Searching films with (11-20) faces for a chosen density of states near the Fermi level

Among 12 films with (11-20) faces, which has a density of states near the Fermi level of 1.29 states/eV per atom? We accept a deviation of 0.04 states/eV per atom. The density of states near the Fermi level comes from PBEsol calculations in GPAW, one candidate at a time. We already know the mean nearest-neighbour distances from earlier calculations. They are:

| candidate | crystal structure | film | mean nearest-neighbour distance (Å) |
|---|---|---|---|
| HfTi2(11-20) | P-6m2 | 9.3 Å | 2.74 |
| CaAlSi(11-20) | P-6m2 | 4.2 Å | 2.63 |
| MoSiC2(11-20) | P6_3mc | 7.7 Å | 1.89 |
| CoNi(11-20) | R-3m | 6.1 Å | 2.36 |
| NiAuPdSn(11-20) | P3m1 | 8.0 Å | 2.50 |
| Si2GeC(11-20) | P3m1 | 10.3 Å | 2.02 |
| WSiC2(11-20) | R3m | 9.3 Å | 1.90 |
| BaSi2(11-20) | P6/mmm | 8.2 Å | 2.72 |
| TiS(11-20) | WC type | 9.7 Å | 2.42 |
| Zr2Al(11-20) | P6_3/mmc | 7.3 Å | 2.83 |
| GePb3C2(11-20) | P3m1 | 3.9 Å | 2.14 |
| TaNbC(11-20) | P3m1 | 4.7 Å | 2.09 |

Earlier results on films with (11-20) faces show mean nearest-neighbour distance and density of states near the Fermi level rising together in most cases. So a larger mean nearest-neighbour distance points to a higher density of states near the Fermi level. The first candidate is GePb3C2(11-20). Its density of states near the Fermi level comes out as 0.33 states/eV per atom. The result falls short of the target, so a larger mean nearest-neighbour distance is needed. Zr2Al(11-20) has 2.83 Å and gives 1.30 states/eV per atom. That matches the target of 1.29 states/eV per atom. The search ends here.